**Candidates among films with (110) faces with a prescribed electron affinity**

We sought, among 13 films with (110) faces, one with an electron affinity of 1.30 eV, within 0.10 eV. The electron affinity was calculated for one candidate at a time, using PBE in VASP. The crystal structures used here had previously been relaxed with PBEsol. Below, the candidates are listed together with their band gap, taken from earlier calculations.

```
candidate,crystal structure,film,band gap (eV)
ZnSe2(110),Pa-3,8.8 Å,0.923
Lu2Si2O7(110),C2/m,15.8 Å,4.239
SiC(110),zinc blende,"20.0 Å, H-capped",1.535
ZnTe(110),zinc blende,12.9 Å,1.733
CsBr(110),CsCl type,9.0 Å,3.880
MgSiN2(110),I-42d,14.7 Å,2.750
InP(110),zinc blende,22.9 Å,0.951
Mg2P2O7(110),C2/m,15.0 Å,5.017
BaS(110),rock salt,20.2 Å,1.639
Mg2As2O7(110),C2/m,10.2 Å,3.481
ZrGeTe4(110),Cmc2_1,11.5 Å,0.501
ZnGeP2(110),I-42d,7.7 Å,0.651
NaLiCl2(110),P4/mmm,13.4 Å,5.375
```

Earlier results for films with (110) faces show that those with a larger band gap mostly have a smaller electron affinity, and this trend guided the choice of candidates.

For BaS(110), the first candidate, the calculated electron affinity is 2.16 eV. Being too high, the value calls for a larger band gap. For MgSiN2(110), with 2.750 eV, the result is 2.55 eV. For MgSiN2(110), the value departs from the target despite the rule of thumb, showing that the band gap is not all that matters. We proceeded with the search. Next, Lu2Si2O7(110) was chosen for its larger band gap of 4.239 eV, since the previous value was too high. It yields 2.39 eV. With the value above the target, we turned to NaLiCl2(110), whose band gap is larger at 5.375 eV, giving 1.32 eV. No other candidates were needed, because this crystal meets the target of 1.30 eV within the tolerance.